For MgSe (rock salt), I searched for the pressure that sets its volume per atom to 19.23 Å³, within 0.08 Å³, using PW91 in VASP 6.6.1. Only the following settings could be computed: 0, 1.5, 3, 4.5 and 6 GPa.

My first run, at 0 GPa, gives 20.84 Å³.

So far the value was too high. It is well established that pressure lowers the volume per atom, so the next setting to try was 1.5 GPa, and it gave 20.37 Å³.

Fitting a straight line to the last two runs points to about 5.1 GPa. The nearest setting, 4.5 GPa, gives 19.55 Å³.

By a straight line through the last two points, the target should lie around 5.7 GPa. At 6 GPa, the nearest setting, the result is 19.20 Å³.

This is within the tolerance, so the search is over.